Among 13 crystals of space group Pmn2_1, we search for a volume per atom of 21.1 Å³, with a tolerance of 0.7 Å³. The volume per atom is calculated for one candidate after another, with PBE+D3(BJ) in CP2K.

The mean atomic mass of each candidate is already known. It is listed below.

```
candidate   mean atomic mass (u)
In2PN                         69
MgZnO2                        30
Al2PN                         25
Sb2TeSI2                     109
Zn2TeSe                       84
Cu3AsS4                       49
CaPbH4                        42
Si2GeC                        35
Sb2SeSI2                     101
CuSbBr2F2                     64
CuSbCl2F2                     49
CuAgAs2Te2                    96
GaAgTe2                      108
```

The choice was guided by earlier results for crystals of space group Pmn2_1. In that group, those with a higher mean atomic mass mostly have a larger volume per atom.

For CuSbCl2F2, the first candidate, we get 17.6 Å³. Since the result is too low, we look for a higher mean atomic mass. CuSbBr2F2 has 64 u. Its result is 19.5 Å³. A linear estimate from the last two results gives a mean atomic mass of about 77 u. Zn2TeSe is the closest of the remaining candidates, with 84 u. It gives 25.7 Å³. We draw a straight line through the last two results. It meets the target at a mean atomic mass of about 69 u. The nearest remaining crystal is In2PN (69 u). Its result is 20.3 Å³. At this point no candidate is left to try in the expected range. The search rule and the earlier results put the mean atomic mass of the wanted crystal between 69 u and 84 u. The closest we found was In2PN, at 20.3 Å³. The search ends without a crystal that fits.